# The band gap of crystals that contain rubidium and the search for a target value

To find the crystal among 14 crystals that contain rubidium whose band gap is 0.983 eV, within 0.200 eV, the candidates were calculated one by one with Elk 10.4.9 at the PBE level. The geometries were not relaxed as part of these calculations, but had been relaxed beforehand with PBEsol. The mean atomic mass of every candidate is already known and is listed in the table below.

| candidate | mean atomic mass (u) |
|---|---|
| CsRbClF (P4/mmm) | 68.2 |
| RbK2AuO (P4/mmm) | 75.3 |
| RbSnI3 (cubic perovskite) | 117.0 |
| RbYCdN2 (P-4m2) | 63.0 |
| RbKTe (half-Heusler) | 84.1 |
| RbCl (CsCl type) | 60.5 |
| Rb2PtI6 (Fm-3m) | 125.3 |
| Rb2PtH6 (Fm-3m) | 41.3 |
| Rb2S (P6_3/mmc) | 67.7 |
| RbTiCuN2 (P-4m2) | 45.0 |
| CsRbSnCl6 (F-43m) | 61.1 |
| Rb2CaHfSe4 (C2/m) | 88.2 |
| RbI (rock salt) | 106.2 |
| RbLiAu2 (P4/mmm) | 121.6 |

Earlier results for crystals that contain rubidium show that those with a higher mean atomic mass mostly have a smaller band gap, and this trend was used to guide the choice of candidates.

The first candidate is RbK2AuO, whose band gap comes out as 0.242 eV. The result is too low, which points to a lower mean atomic mass. The next candidate is therefore RbYCdN2, with a mean atomic mass of 63.0 u, and it gives 0.174 eV. The value for RbYCdN2 moved away from the target instead of toward it, so the mean atomic mass is not the whole story, and further candidates were tried. Since the result is too low, I chose a crystal with a lower mean atomic mass next, namely RbTiCuN2 (45.0 u), and it gives 0.879 eV. Since this result lies within the tolerance, this crystal is the one being looked for, and the search was complete after three runs.